Here the goal is a Young's modulus of 64 GPa, to within 10 GPa, and the candidates are 12 crystals of space group I4/mmm. Using PET-OMAD-S in UPET, we calculate them one at a time.

We can start from earlier results, which give the following values of formation energy for the candidates.

| candidate | formation energy (eV/atom) |
|---|---|
| SrAl2Ag2 | -0.2500 |
| Sc2InN3 | -1.3036 |
| W3Si4 | -0.3702 |
| Sc2AlN3 | -1.7505 |
| TaAs2 | -0.2993 |
| CaRh2P2 | -1.0454 |
| ZnSn4Te5 | -0.2472 |
| Sc2GaN3 | -1.4085 |
| BaLi2Ga2 | -0.2904 |
| ScAu2 | -0.8510 |
| TiTaAl2 | -0.3353 |
| Ti4Al3Cu | -0.3139 |

Previous results give us a rule of thumb for crystals of space group I4/mmm. When their formation energy is higher, their Young's modulus is mostly lower, and this guides the choice.

CaRh2P2 goes first, and its Young's modulus comes out at 193 GPa. That is too high, so the next pick has a higher formation energy: W3Si4, at -0.3702 eV/atom. It gives 375 GPa. So W3Si4 went the wrong way. The rule of thumb does not always hold, and the formation energy is only part of the picture. With the result too high, the search moves to ZnSn4Te5, whose formation energy of -0.2472 eV/atom is higher, and obtains 54 GPa. That matches the target of 64 GPa, so this crystal is the one the search was after.